**Selection among crystals that contain magnesium by transverse speed of sound**

Problem: from 10 crystals that contain magnesium, find a crystal with a transverse speed of sound of 1.751 km/s (tolerance 0.090 km/s). The transverse speed of sound is computed with SevenNet-l3i5+D3(BJ) in SevenNet 0.13.0 for one candidate at a time.

The mean atomic mass of each candidate is known beforehand. The values are:

```json
[
  {"candidate": "Mg2Ga2O5 (P2_1/m)", "mean atomic mass (u)": 29.78},
  {"candidate": "Mg4Al6SO12 (I-43m)", "mean atomic mass (u)": 21.01},
  {"candidate": "Sr3MgO4 (Pm-3m)", "mean atomic mass (u)": 43.90},
  {"candidate": "Mg2CdO3 (P2_1/m)", "mean atomic mass (u)": 34.84},
  {"candidate": "Mg3CdO4 (P-43m)", "mean atomic mass (u)": 31.17},
  {"candidate": "MgZn2CdO4 (Pm)", "mean atomic mass (u)": 41.43},
  {"candidate": "MgCd2HgSe4 (Cm)", "mean atomic mass (u)": 95.70},
  {"candidate": "Mg3Bi2S2Cl8 (C2/m)", "mean atomic mass (u)": 55.91},
  {"candidate": "Mg4ZnCdTe6 (Cm)", "mean atomic mass (u)": 86.72},
  {"candidate": "MgCd4O5 (R3m)", "mean atomic mass (u)": 55.39}
]
```

For crystals that contain magnesium, earlier results suggest that a higher mean atomic mass usually comes with a lower transverse speed of sound, so the choice follows that trend. First, Mg3CdO4 is calculated, with a transverse speed of sound of 2.949 km/s. The value is too high. Moving to a higher mean atomic mass, we calculate MgCd4O5, whose mean atomic mass is 55.39 u, and obtain 1.804 km/s. This crystal is the one sought, and the search ends.